# Determination of the strain along [111] under uniaxial stress at which Li2AuSb (F-43m) attains a specified volume per atom

The aim is a volume per atom of 18.045 Å³ (tolerance 0.010 Å³) for Li2AuSb (F-43m), to be reached by adjusting the strain along [111] under uniaxial stress. All runs are carried out with MACE at the MACE-MPA-0 level. The available settings are restricted to 0, +0.8, +1.6 and +2.4 %.

Starting at 0 %, the calculation yields 17.966 Å³. The current value being too low, the next setting is taken on the side indicated by the fact that stretching a crystal usually gives it more volume. At +0.8 %, 18.047 Å³ is found. The target of 18.045 Å³ is thus reached within the tolerance, and the search ends here.